The goal is to find, among 11 crystals of space group P6/mmm that contain manganese, a crystal with a maximum atomic spin moment of 3.485 μB. A deviation of 0.060 μB is accepted. The maximum atomic spin moment of each candidate is computed separately with PBEsol in VASP. The candidates and their volumes per atom, known from earlier calculations, are shown in the table below.

```
candidate,volume per atom (Å³)
LaMn2Co3,14.11
MnCoSn2,17.14
LaMn2Ni3,14.66
LaMn2Ag3,19.19
Li3LaMn2,18.68
MgMn6Sn6,16.84
HfMn6Ge6,13.51
MgMn6Ge6,13.62
Mn3Ge2Sn,15.41
HfMn6Sn6,16.59
HfMn6Ga6,13.42
```

Earlier results for crystals of space group P6/mmm that contain manganese show that those with a larger volume per atom mostly have a larger maximum atomic spin moment. This trend guides the choice of candidates.

First, MgMn6Sn6 is calculated. The result is 2.290 μB. This is too low. A crystal with a larger volume per atom is next: LaMn2Ag3, with 19.19 Å³. It gives 3.560 μB. A straight line through the last two results puts the target at a volume per atom of about 19.05 Å³. Of the crystals left, Li3LaMn2 comes nearest with 18.68 Å³, and it gives 3.449 μB. Li3LaMn2 meets the target with 3.449 μB. The search took three runs.